Which of 13 crystals of four elements has a net spin moment per atom of 0.304 μB, within 0.050 μB? I calculate the net spin moment per atom with PBE in VASP, one candidate at a time. The calculations start from structures previously relaxed with PBEsol.

From earlier calculations, I already have the density of states near the Fermi level for every candidate:

| candidate | DOS within 0.2 eV of the Fermi level (states/eV per atom) |
|---|---|
| Sr2RuSnO6 (C2/m) | 0.49 |
| KYCrO3 (Imm2) | 0.41 |
| MnFe3Ni2Pt2 (Pmmm) | 1.00 |
| Hf2Nb2VN5 (I4/mmm) | 0.47 |
| La2TiMnO6 (Fm-3m) | 0.30 |
| Fe2CoNi4Pd (Pmmm) | 0.68 |
| TaFeSn2O6 (P4/mmm) | 0.34 |
| TiVCd3Cu3 (P4mm) | 0.73 |
| CrFeAsP (P3m1) | 0.59 |
| AlFeCoNi (P4mm) | 0.86 |
| Sr2HfRuO6 (I4/m) | 0.27 |
| CrIn2FeCu4 (R-3m) | 0.54 |
| La2TiFeO6 (Fm-3m) | 0.62 |

I chose candidates with this in mind: among crystals of four elements, earlier results show that the net spin moment per atom is mostly larger where the density of states near the Fermi level is higher.

Starting with MnFe3Ni2Pt2, I obtain a net spin moment per atom of 1.718 μB. The result is too high. I move to a lower density of states near the Fermi level and try KYCrO3 (0.41 states/eV per atom), which gives 0.513 μB. Drawing a straight line through the last two results, I expect the target at a density of states near the Fermi level of about 0.31 states/eV per atom. La2TiMnO6, with 0.30 states/eV per atom, is nearest and gives 0.100 μB. A linear estimate gives a density of states near the Fermi level of about 0.35 states/eV per atom. The nearest remaining candidate is TaFeSn2O6 with 0.34 states/eV per atom, and its result is 0.329 μB. With this result, the search is complete. This is the crystal I was after.